Question: which of the 9 crystals that contain phosphorus has a minimum direct gap of 0.82 eV, within 0.06 eV? The minimum direct gap is calculated with HSE03 in VASP, one candidate at a time. Structures: relaxed with LDA before these calculations. The mean atomic mass of each candidate is already known:

<table>
<tr><th>candidate</th><th>structure</th><th>mean atomic mass (u)</th></tr>
<tr><td>AlBP2</td><td>R3m</td><td>25</td></tr>
<tr><td>Ga2AsP</td><td>P3m1</td><td>61</td></tr>
<tr><td>Al2GaSbP2</td><td>P3m1</td><td>51</td></tr>
<tr><td>BiPS4</td><td>I-4</td><td>61</td></tr>
<tr><td>B2PN</td><td>R3m</td><td>17</td></tr>
<tr><td>Al2AsP</td><td>P3m1</td><td>40</td></tr>
<tr><td>B3AsPN</td><td>P3m1</td><td>25</td></tr>
<tr><td>In2AsP</td><td>P3m1</td><td>84</td></tr>
<tr><td>Al5BPN5</td><td>P3m1</td><td>21</td></tr>
</table>

Among crystals that contain phosphorus, a higher mean atomic mass has mostly gone with a smaller minimum direct gap in earlier results. The choice of candidate follows this trend.

The first candidate is B2PN. Its minimum direct gap: 2.17 eV. Above the target, so the choice moves to a higher mean atomic mass. Ga2AsP (61 u) gives 1.39 eV. Too high, so a crystal with a higher mean atomic mass is next: In2AsP, with mean atomic mass 84 u. It gives 0.83 eV. The target is 0.82 eV, and this crystal meets it. Total: three runs.